**Which of the sulfur-doped crystals reaches the wanted change in volume per atom?**

Which of 11 sulfur-doped crystals has a change in volume per atom of 2.13 %, within 0.20 %? We calculate the change in volume per atom one candidate at a time with r2SCAN in the unnamed plane-wave code.

Earlier calculations provide the distance to the site's neighbours of each candidate, listed below.

```json
[
  {"candidate": "Al5GaAs6", "crystal structure": "Pmm2", "defect": "S-doped, cell of 48 atoms", "mean distance to neighbours (Å)": 2.476},
  {"candidate": "Ba2LaRuO6", "crystal structure": "P-1", "defect": "S-doped, cell of 40 atoms", "mean distance to neighbours (Å)": 2.310},
  {"candidate": "InCuTe2", "crystal structure": "I-42d", "defect": "S-doped, cell of 32 atoms", "mean distance to neighbours (Å)": 2.441},
  {"candidate": "MnB2", "crystal structure": "P6/mmm", "defect": "S-doped, cell of 24 atoms", "mean distance to neighbours (Å)": 1.891},
  {"candidate": "HfP", "crystal structure": "P6_3/mmc", "defect": "S-doped, cell of 32 atoms", "mean distance to neighbours (Å)": 2.576},
  {"candidate": "ZnSnP2", "crystal structure": "I-42d", "defect": "S-doped, cell of 32 atoms", "mean distance to neighbours (Å)": 2.524},
  {"candidate": "Sc5InN6", "crystal structure": "P2/m", "defect": "S-doped, cell of 24 atoms", "mean distance to neighbours (Å)": 2.454},
  {"candidate": "Na4Li2MnCl8", "crystal structure": "I4/mmm", "defect": "S-doped, cell of 30 atoms", "mean distance to neighbours (Å)": 2.678},
  {"candidate": "YSc5In2N8", "crystal structure": "R3m", "defect": "S-doped, cell of 48 atoms", "mean distance to neighbours (Å)": 2.514},
  {"candidate": "SiC", "crystal structure": "R3m", "defect": "S-doped, cell of 70 atoms", "mean distance to neighbours (Å)": 2.207},
  {"candidate": "WMoN2", "crystal structure": "P3m1", "defect": "S-doped, cell of 32 atoms", "mean distance to neighbours (Å)": 2.306}
]
```

Among sulfur-doped crystals, a larger distance to the site's neighbours mostly goes with a smaller change in volume per atom, according to earlier results. The search uses this to pick candidates.

For S-doped WMoN2, the first candidate, we get 2.76 %. The result is too high, so we move to a crystal with a larger distance to the site's neighbours: S-doped InCuTe2, with 2.441 Å. It gives -2.10 %. A linear estimate from the last two results suggests a distance to the site's neighbours of roughly 2.324 Å. The closest remaining candidate is S-doped Ba2LaRuO6, with 2.310 Å, whose calculation yielded 2.13 %. With this result the crystal matches 2.13 %, and the search stops after three runs.